Biaxial strain in the (0001) plane required for a target mean nearest-neighbour distance in Ta3Nb5N8 (P3m1)

To find at which biaxial strain in the (0001) plane the mean nearest-neighbour distance of Ta3Nb5N8 (P3m1) comes to 2.1865 Å, within 0.0030 Å, we ran calculations with PBEsol in VASP 6.6.1. Runs are possible at -3, -1.5, 0, +1.5 and +3 % and at no other setting.

The first run, at 0 %, gives 2.2138 Å.

With the result too high, the choice of the next setting follows from the fact that stretching a crystal usually moves its atoms apart. Running −3 % gives 2.1873 Å. With this result inside the tolerance, the search for 2.1865 Å is complete after two runs.